The thickness of a hydrogen-capped film with (110) faces at which the minimum direct gap of C (diamond) reaches 2.775 eV, within 0.040 eV, is determined from calculations with LDA in GPAW. Structural relaxation was carried out with r2SCAN before the calculations reported here. Only the settings 3.8, 8.8, 13.8 and 18.9 Å could be sampled in the runs.

Starting at 8.8 Å, the calculation yields 2.159 eV. The result falls short of the target. The direction of change cannot be inferred from one run alone, so a second run is made at 18.9 Å. It gives 2.026 eV. The result moved away from the target, and the search is continued in the opposite direction at 3.8 Å, where 2.792 eV is obtained. This result meets the target within the tolerance. The search was accordingly concluded, three runs having been made in all.

The calculations discussed in this section are collected below, listed in the order in which they were made.

\begin{tabular}{lr}
\hline
thickness (Å) & minimum direct gap (eV) \\
\hline
8.8 & 2.159 \\
18.9 & 2.026 \\
3.8 & 2.792 \\
\hline
\end{tabular}